Crystals of space group P4/mmm: a search by volume per atom

Which of 13 crystals of space group P4/mmm has a volume per atom of 30.10 Å³, within 0.90 Å³? I calculate the volume per atom with PBE in the unnamed plane-wave code, one candidate at a time.

The mean atomic mass of each candidate is already known and listed below.

| candidate | mean atomic mass (u) |
|---|---|
| PtB10 | 27.56 |
| BeSb | 65.39 |
| Sc2GeSe | 60.38 |
| ScHBr2 | 51.44 |
| Be2Al5 | 21.85 |
| Ca3Ge | 48.22 |
| GaB3 | 25.54 |
| In3Mo3Te | 108.56 |
| Al2O | 23.32 |
| Mg4Br | 35.42 |
| CaSc | 42.52 |
| Ta2Bi2O | 159.17 |
| YF5 | 30.65 |

In earlier results for crystals of space group P4/mmm, the mean atomic mass and the volume per atom mostly rise together: a higher mean atomic mass usually means a larger volume per atom. I let this guide the search.

I begin the search with CaSc and obtain 31.86 Å³. The result is above the target. I therefore choose Mg4Br, with a lower mean atomic mass of 35.42 u, and get 30.66 Å³. With this result I have found the crystal I was looking for.